For TiWSe2S2 (P-6m2), the biaxial strain in the (0001) plane required to bring the in-plane stress to -5.98 GPa, within 0.50 GPa, was established by a series of r2SCAN+D3(BJ) calculations with VASP 6.6.1. The available settings are restricted to -2.4, -1.2, +1.2 and +2.4 %.

A first run at +2.4 % gave 5.08 GPa. The value obtained so far was too high. Since more stretching needs more tensile stress, the search moved to -1.2 %, which gave -2.84 GPa. From a straight line through the two most recent points, the target is expected at about -2.6 %. The run at -2.4 %, the nearest available setting, yielded -5.88 GPa. The target of -5.98 GPa is thus met within the tolerance, and the search was concluded after three runs.

All runs described above are listed in the following table in the order in which they were performed.

```
strain (%)  in-plane stress (GPa)
2.4                          5.08
-1.2                        -2.84
-2.4                        -5.88
```